We search 11 crystals of two elements for a maximum zone-centre phonon frequency without LO shift of 415.78 cm⁻¹, allowing a tolerance of 10.00 cm⁻¹. Each candidate is treated individually with Quantum ESPRESSO at the WC level. The following table gives the volume per atom of the candidates, taken from previous calculations.

| candidate | volume per atom (Å³) |
|---|---|
| NaN3 (R-3m) | 14.9 |
| TaPt3 (Cu3Au type) | 15.5 |
| WC (rock salt) | 10.3 |
| RbBr (rock salt) | 40.5 |
| Al2Co (antifluorite) | 14.7 |
| CsCl (rock salt) | 41.3 |
| BaSn3 (Cu3Au type) | 29.2 |
| InSb (wurtzite) | 34.5 |
| AlCo (CsCl type) | 11.2 |
| YZn (CsCl type) | 21.7 |
| AuSn (NiAs type) | 22.6 |

Among crystals of two elements, previous calculations indicate that a larger volume per atom generally accompanies a lower maximum zone-centre phonon frequency without LO shift, and the selection is made accordingly.

Calculation of the maximum zone-centre phonon frequency without LO shift of AlCo, the first candidate, gives 339.12 cm⁻¹.

This result is too low, so a crystal with a smaller volume per atom is chosen next: WC, with a volume per atom of 10.3 Å³. It gives 413.03 cm⁻¹.

This crystal is therefore the one sought, and the search ends after two runs.